Searching films with (10-10) faces that contain cobalt for a given density of states near the Fermi level

Which of these 8 films with (10-10) faces that contain cobalt has a density of states near the Fermi level of 1.0 states/eV per atom, within 0.1 states/eV per atom? We find out by calculating one candidate after another with PBE in Quantum ESPRESSO. Known mean nearest-neighbour distances of the candidates, from earlier calculations:

| candidate | crystal structure | film | mean nearest-neighbour distance (Å) |
|---|---|---|---|
| ZnCo(10-10) | P6/mmm | 15.5 Å | 2.45 |
| Ti4Co(10-10) | – | 13 Å, Co at the surface | 2.60 |
| CoCu(10-10) | P-3m1 | 6.5 Å | 2.45 |
| Ti3CoO2(10-10) | – | 10 Å, Co at the surface | 2.09 |
| Co(10-10) | hcp | 8.6 Å | 2.44 |
| AlCo(10-10) | R-3m | 6.3 Å | 2.43 |
| CoRu3(10-10) | – | 9 Å, Co at the surface | 2.58 |
| CoRh(10-10) | R-3m | 3.8 Å | 2.47 |

The choice is guided by earlier results for films with (10-10) faces that contain cobalt, in which a larger mean nearest-neighbour distance mostly meant a higher density of states near the Fermi level.

CoRh(10-10) first. Its density of states near the Fermi level is 1.6 states/eV per atom. The result is above the target, so we move to a smaller mean nearest-neighbour distance. Ti3CoO2(10-10) has 2.09 Å and gives 0.4 states/eV per atom. Since that is too low, we pick a crystal with a larger mean nearest-neighbour distance, namely AlCo(10-10) at 2.43 Å. It gives 1.0 states/eV per atom. That fits, so the search stops with this crystal after three runs.